Candidates from 12 crystals of space group Cm are calculated one by one with PET-OMAD-S in UPET until one has a shear modulus of 84.8 GPa within 3.0 GPa. Previously calculated volumes per atom of the candidates are given in the table below.

| candidate | volume per atom (Å³) |
|---|---|
| Mg2Be4PN3 | 9.51 |
| TaMoSi2Ge2 | 14.59 |
| TaNbSi2Ge2 | 15.19 |
| GeSn2TeSe3 | 26.07 |
| ScAl2Ga3N6 | 11.51 |
| Si5Ge6Sn | 22.28 |
| TaNb3Bi2As2 | 19.76 |
| Mg6Te3Se2S | 28.84 |
| MgZnO2 | 11.86 |
| AlIn5As3P3 | 25.79 |
| Al8Cu4AgIr3 | 14.69 |
| Al3As2P | 22.03 |

Earlier results for crystals of space group Cm show that those with a larger volume per atom mostly have a lower shear modulus, which guides the choice. For the first candidate, TaNb3Bi2As2, the shear modulus is 65.2 GPa. A smaller volume per atom should raise the result, so Al8Cu4AgIr3 (14.69 Å³) is calculated next, giving 37.6 GPa. Contrary to the rule of thumb, the result moved away from the target with Al8Cu4AgIr3. Factors other than the volume per atom play a role, and we go on. Being too low, the result calls for a smaller volume per atom. Mg2Be4PN3, with 9.51 Å³, gives 82.5 GPa. It is thus the crystal sought, identified after three runs.